### Search for a target longitudinal speed of sound among crystals of space group I4/mmm that contain tin

Which of 9 crystals of space group I4/mmm that contain tin has a longitudinal speed of sound of 3.12 km/s, within 0.10 km/s? To answer this, the longitudinal speed of sound is computed with MACE-MPA-0, using MACE, for one candidate at a time.

Earlier calculations give the mean nearest-neighbour distance of each candidate, as listed in the following table.

```
candidate      mean nearest-neighbour distance (Å)
Nb8Sn                                       2.8463
Ba3Sn2O7                                    2.2650
Ba4Zr2SnPbO12                               2.2895
Ba4HfTi2SnO12                               2.1983
Sc2FeGe2Sn4                                 2.6669
InNiSn                                      2.7365
CuPdSn                                      2.6772
Sn4PbSe5                                    3.0085
Na2SnBi5                                    3.4849
```

Among crystals of space group I4/mmm that contain tin, a larger mean nearest-neighbour distance has mostly gone with a lower longitudinal speed of sound in earlier results, and the search makes use of this.

The calculation for Ba3Sn2O7, the first candidate, gives 5.40 km/s. Because the last result is too high, the search moves to a crystal with a larger mean nearest-neighbour distance, namely Sn4PbSe5 (3.0085 Å). The result is 3.39 km/s. The value exceeds the target. The next choice is Na2SnBi5, which has a larger mean nearest-neighbour distance of 3.4849 Å, and the calculation gives 2.58 km/s. The interval from 3.0085 Å to 3.4849 Å is where, according to the results and the guiding rule, the mean nearest-neighbour distance of the wanted crystal should lie. None of the candidates not yet computed falls inside it, and the search therefore ended without a result. Its closest approach was Sn4PbSe5, at 3.39 km/s.